# A search of crystals of space group R3m for a given elastic constant C44

The question to be answered is which of 8 crystals of space group R3m has an elastic constant C44 of 23 GPa, within 5 GPa. The elastic constant C44 is calculated for one candidate at a time with PET-MAD-S 1.6 in UPET. Earlier calculations provide the mean nearest-neighbour distance for every candidate, as given in the following table.

| candidate | mean nearest-neighbour distance (Å) |
|---|---|
| Ge9C | 2.310 |
| Cd6Hg2Te6SeS | 2.717 |
| GaInBiAs | 2.577 |
| Ti4WC2N3 | 2.124 |
| Zn6CdTe4Se3 | 2.552 |
| NbWC | 2.142 |
| Al2GaIn2As5 | 2.489 |
| ZrHfAl4C5 | 2.085 |

For crystals of space group R3m, earlier results indicate that the elastic constant C44 is mostly lower where the mean nearest-neighbour distance is larger. This trend is used in choosing the next candidate. The first candidate is Ti4WC2N3, and its elastic constant C44 is found to be 172 GPa. Since the result exceeds the target, the next candidate should have a larger mean nearest-neighbour distance. Cd6Hg2Te6SeS is chosen (2.717 Å), and 11 GPa is obtained. Since the result falls short of the target, the next candidate should have a smaller mean nearest-neighbour distance. GaInBiAs is chosen (2.577 Å), and 23 GPa is obtained. This crystal is therefore the one sought, and the search is ended.